We are looking for a crystal among 9 crystals that contain indium with a band gap of 0.74 eV, give or take 0.06 eV. Each candidate is calculated in turn with PBEsol in VASP. The crystal structures had been relaxed with PBE before these calculations.

The mean atomic mass is already known for every candidate, as listed below.

| candidate | structure | mean atomic mass (u) |
|---|---|---|
| GaInO3 | R3c | 47 |
| Y2Sc2AlIn3N8 | P2 | 47 |
| YScInN3 | P3m1 | 48 |
| GaInP2 | P3m1 | 62 |
| In2SbP | R-3m | 96 |
| GaInO3 | R32 | 47 |
| Zr2InTe3 | P-3m1 | 113 |
| InCd | Cmmm | 114 |
| ScZnInO4 | R3m | 41 |

In earlier results for crystals that contain indium, the crystals with a smaller band gap were mostly the ones with a higher mean atomic mass, so we use the mean atomic mass to guide the search.

The first candidate is GaInP2, and its band gap comes out as 0.42 eV. Since that falls short, we go for a lower mean atomic mass. GaInO3 (R3c), with a mean atomic mass of 47 u, gives 1.40 eV. That is too high, so we pick a crystal with a higher mean atomic mass next: YScInN3, whose mean atomic mass is 48 u. It gives 1.12 eV. After three runs, the search ends without a hit. The results and the search rule point to a mean atomic mass between 48 u and 62 u for the crystal we are after, and no candidate left on the list sits there. Closest result: GaInP2, with 0.42 eV.